The question is which of 11 crystals of four elements has a minimum direct gap of 1.455 eV, within 0.080 eV. We calculate the minimum direct gap one candidate at a time with PBE in VASP.

Earlier calculations give the following formation energy for each candidate.

```
candidate            formation energy (eV/atom)
NaSc2AuO4 (C2/m)                         -2.501
Mg2Cd3Hg3Te8 (P222)                      -0.444
NbAlSi2O8 (I-4m2)                        -2.665
HfTi2Pb3O9 (Pmm2)                        -2.410
Sr2TaAlO6 (P4/mmm)                       -3.031
HfGeSn2O8 (Cmm2)                         -2.090
K3Nb2SbO9 (P4/mmm)                       -2.206
SrCaAg4O4 (C2)                           -1.190
LaLu2NbO7 (Cmcm)                         -3.406
AlInCu2O4 (P2/m)                         -1.547
Mg2Cd2TeSe3 (Cm)                         -0.857
```

Earlier results for crystals of four elements show that a higher formation energy mostly goes with a smaller minimum direct gap. We use that to guide the choice. The first candidate is AlInCu2O4, and its minimum direct gap comes out at 1.032 eV. Below target, so on to K3Nb2SbO9, where the formation energy is lower (-2.206 eV/atom). It gives 1.568 eV. A straight line through the last two results puts the target at a formation energy of about -2.067 eV/atom. Of the crystals left, HfGeSn2O8 comes nearest, at -2.090 eV/atom, and it gives 1.530 eV. The search is done, since this crystal is the match. Total: three runs.